### Crystals of two elements: selecting by minimum direct gap

Search among 11 crystals of two elements for a minimum direct gap of 5.795 eV, within 0.200 eV. Each minimum direct gap is calculated separately, with HSE06 in VASP. The atomic positions and cells were relaxed with rev-vdW-DF2 before this step. The mean atomic mass of each candidate is already known:

| candidate | mean atomic mass (u) |
|---|---|
| CdCl2 (R-3m) | 61.10 |
| GeC (P6_3/mmc) | 42.32 |
| GeH4 (P2_12_12_1) | 15.33 |
| GeF2 (P2_12_12_1) | 36.88 |
| BN (R3m) | 12.41 |
| SiC (wurtzite) | 20.05 |
| BN (wurtzite) | 12.41 |
| ZnCl2 (R-3m) | 45.43 |
| HgCl2 (R-3m) | 90.50 |
| ZrSe2 (CdI2 type) | 83.06 |
| GaTe (R3m) | 98.66 |

In crystals of two elements, the minimum direct gap is mostly smaller where the mean atomic mass is higher. Earlier results show this, and we use it to choose. Start with HgCl2. Result: 3.385 eV. Too low. Next comes a crystal with a lower mean atomic mass, ZnCl2 (45.43 u). Result: 5.855 eV. That is close enough to 5.795 eV. This crystal is the answer.